# On the biaxial strain in the (100) plane required for a given mean nearest-neighbour distance in Al2Ga3InP6 (Cm)

Using VASP and PBE, a series of runs was performed on Al2Ga3InP6 (Cm) to locate the biaxial strain in the (100) plane at which its mean nearest-neighbour distance equals 2.398 Å within 0.001 Å. Runs can be carried out at 0, +0.8, +1.6 and +2.4 % and at no other settings.

The value obtained at 0 %, the starting point, is 2.392 Å. The result up to this point is too low. Given that stretching a crystal usually moves its atoms apart, the setting +1.6 % is taken next, and it gives 2.402 Å.

A straight line through the last two runs reaches the target at about +0.96 %. The nearest available setting, +0.8 %, gives 2.398 Å. The tolerance is satisfied with this run, which concludes the search after three runs.